For 14 crystals that contain titanium, a Young's modulus of 105.90 GPa is sought, within 10.00 GPa. One candidate at a time is calculated, using PET-MAD-S 1.6 in UPET.

The formation energy of each candidate is known from earlier calculations. The values are listed below.

| candidate | structure | formation energy (eV/atom) |
|---|---|---|
| Ti3MoC4 | I4/mmm | -0.8354 |
| ZrHfTi2N4 | P2/m | -1.9370 |
| Ti2TaNbSi4 | Pmm2 | -0.4097 |
| Hf2Ti2C3N | R3m | -1.3311 |
| ZrHfTiN3 | Imm2 | -1.9362 |
| Ti2NbMoN4 | Cmmm | -1.3288 |
| TiTa2MoSi8 | Pmm2 | -0.3335 |
| TiP | rock salt | -1.2236 |
| Ti3AlGe2 | P6_3/mmc | -0.3170 |
| TiTaSi3Ge | C2 | -0.4481 |
| Ti3Nb2V2N7 | R3m | -1.5183 |
| TiMoN2 | Pnnm | -1.1639 |
| TiMoN | I-4m2 | -0.9612 |
| Ti4PdPt3Sn4 | P-43m | -0.8491 |

The choice is guided by earlier results for crystals that contain titanium. In these, a higher formation energy mostly went with a lower Young's modulus. The first candidate is Ti2NbMoN4. Its Young's modulus comes out as 287.99 GPa. This is too high. So a crystal with a higher formation energy is taken next: TiTa2MoSi8, with -0.3335 eV/atom. It gives 178.86 GPa. Too high a value is found. Next comes Ti3AlGe2, whose formation energy is higher, at -0.3170 eV/atom. The result is 104.79 GPa. Ti3AlGe2 gives 104.79 GPa. This meets the target of 105.90 GPa. The search took three runs.